# Screening crystals that contain selenium for a target formation energy

Among 13 crystals that contain selenium, I look for one whose formation energy is −0.90 eV/atom within 0.03 eV/atom. Each candidate gets its own SevenNet-0+D3(BJ) calculation in SevenNet 0.13.0.

I list below the known mean nearest-neighbour distance of the candidates, as obtained in earlier calculations.

```
candidate	mean nearest-neighbour distance (Å)
Mg2GaAgSe4 (I-42m)	2.486
Sb4TeSe4O (Cm)	2.621
GaBi5Te5Se4 (P3m1)	2.957
Sb3AsTe3Se3 (R3m)	2.885
AlGa2Tl3TeSe5 (Cm)	2.521
W2SeS3 (Pmc2_1)	2.423
Sb4Te2Se3S (Cm)	2.865
AlCdAsSe (R3m)	2.461
Sb2SeSI2 (Pmc2_1)	2.771
Bi5AsTe3Se3 (P3m1)	2.957
W2Mo2Se3S5 (Cm)	2.435
Sb2Se3 (C2/m)	2.682
As2Se3 (P2_1/c)	2.494
```

For crystals that contain selenium, earlier results link a larger mean nearest-neighbour distance to a higher formation energy in most cases. I pick candidates with this in mind.

My first run is for Sb3AsTe3Se3, and the result is −0.17 eV/atom. Above the target. A crystal with a smaller mean nearest-neighbour distance comes next, W2SeS3 with 2.423 Å, giving −0.92 eV/atom. With this crystal the search is complete after two runs.